**Search among crystals of space group Pmmn for a target shear modulus**

Which of 8 crystals of space group Pmmn has a shear modulus of 23.41 GPa, within 3.00 GPa? The shear modulus is calculated one candidate at a time with SevenNet-0 in SevenNet. Earlier calculations provide the formation energy for all candidates. They are listed here.

| candidate | formation energy (eV/atom) |
|---|---|
| NiCu2Sn | -0.068 |
| HfTiN2 | -1.808 |
| NiPd2Sn | -0.382 |
| ScInN2 | -0.836 |
| NiPd | 0.063 |
| BaSrO4 | -1.908 |
| Hf2GeSnO8 | -2.568 |
| WSiGe | -0.207 |

Earlier data on crystals of space group Pmmn show a trend. A higher formation energy mostly comes with a lower shear modulus.

A first calculation on Hf2GeSnO8 gives 89.59 GPa. To bring the value down, a crystal with a higher formation energy is chosen. This is NiPd2Sn (-0.382 eV/atom), which gives 26.01 GPa. That is within the tolerance, so this crystal is the one sought. The search took two runs.